Solution: choosing the biaxial strain in the (0001) plane that gives WMoN2 (P-3m1) its wanted Fermi velocity

Sought is the biaxial strain in the (0001) plane that brings the Fermi velocity of WMoN2 (P-3m1) to 7.585 ×10⁵ m/s, to within 0.030 ×10⁵ m/s, as calculated with r2SCAN in VASP. All structures come from an earlier relaxation with PBEsol, a different method. Results can be obtained for 0, +1.2, +2.4 and +3.6 %, and for no other settings.

At +3.6 %, the first run gives 7.159 ×10⁵ m/s.

Result of the first run: too low, at an extreme setting. That leaves the settings on one side only. Next: +1.2 %, which gives 7.582 ×10⁵ m/s. This is within the tolerance, so the search ends here.